**Looking through crystals that contain indium for the right maximum zone-centre phonon frequency without LO shift**

Which of these 8 crystals that contain indium has a maximum zone-centre phonon frequency without LO shift of 156.14 cm⁻¹, within 20.00 cm⁻¹? We calculate the maximum zone-centre phonon frequency without LO shift one candidate at a time with PBE in VASP 6.6.1.

Below is the mean atomic mass for every candidate, known before the search starts.

```json
[
  {"candidate": "YAlIn2N4 (Cm)", "mean atomic mass (u)": 50.19},
  {"candidate": "ScInN2 (P4/nmm)", "mean atomic mass (u)": 46.95},
  {"candidate": "ScAlIn2O4 (P-3m1)", "mean atomic mass (u)": 45.70},
  {"candidate": "ZnAlInO4 (R3m)", "mean atomic mass (u)": 38.74},
  {"candidate": "InTlAsP (Pmm2)", "mean atomic mass (u)": 106.27},
  {"candidate": "KInSn (half-Heusler)", "mean atomic mass (u)": 90.88},
  {"candidate": "InCuTe2 (I-42d)", "mean atomic mass (u)": 108.39},
  {"candidate": "Mg3In (Cu3Au type)", "mean atomic mass (u)": 46.93}
]
```

In earlier results for crystals that contain indium, those with a higher mean atomic mass have tended to show a lower maximum zone-centre phonon frequency without LO shift, and we use that to choose the next candidate. Starting with ZnAlInO4, we get a maximum zone-centre phonon frequency without LO shift of 653.64 cm⁻¹. That is too high, so we moved to a crystal with a higher mean atomic mass: InTlAsP, at 106.27 u. It gives 275.13 cm⁻¹. The result is above the target, so the next pick has a higher mean atomic mass. That is InCuTe2, with 108.39 u, and it gives 160.68 cm⁻¹. So this is the crystal we were looking for, and the search ends after three runs.